Finding the share of Cl replaced by I at which the volume per atom of CsPbCl3 (cubic perovskite) is 41.55 Å³, within 0.70 Å³, took several r2SCAN calculations in GPAW, which I describe below. I should add that I can only run the calculations at 0, 33.3, 66.7 and 100 % and at nothing in between.

I started at 0 % and got 36.40 Å³. With the first run at the very end of the range and its value too low, there was just one direction left to go. 66.7 % came next and gave 45.95 Å³.

A straight line through the last two runs reaches the target at about 36 %, and the nearest setting available is 33.3 %, which gave 41.23 Å³. Since this lies within the tolerance, the search was complete after three runs.